This section searches 12 crystals that contain platinum for a Fermi velocity of 3.16 ×10⁵ m/s, with a tolerance of 0.20 ×10⁵ m/s. The calculations use PBEsol in GPAW and proceed candidate by candidate. The calculations start from structures relaxed with another method, r2SCAN. The table below lists the mean atomic masses of the candidates, which are already known.

| candidate | mean atomic mass (u) |
|---|---|
| PtSi (wurtzite) | 111.6 |
| PtSi (NiAs type) | 111.6 |
| PtS (zinc blende) | 113.6 |
| TaPtIrW (Pmm2) | 188.0 |
| Pt3Sn (Cu3Au type) | 176.0 |
| PtSi (CsCl type) | 111.6 |
| Al2Pt (antifluorite) | 83.0 |
| PtS (wurtzite) | 113.6 |
| InPt3 (Cu3Au type) | 175.0 |
| PtSi (zinc blende) | 111.6 |
| PtS (rock salt) | 113.6 |
| PtBi2 (CdI2 type) | 204.3 |

Among crystals that contain platinum, a higher mean atomic mass has in earlier results mostly gone together with a lower Fermi velocity. The search draws on this tendency.

A first calculation for Al2Pt gives a Fermi velocity of 10.02 ×10⁵ m/s. Since the value is too high, the next candidate should have a higher mean atomic mass. For Pt3Sn (176.0 u), the result is 3.08 ×10⁵ m/s. With this result the target is met within the tolerance. This crystal is the answer, and the search took two runs.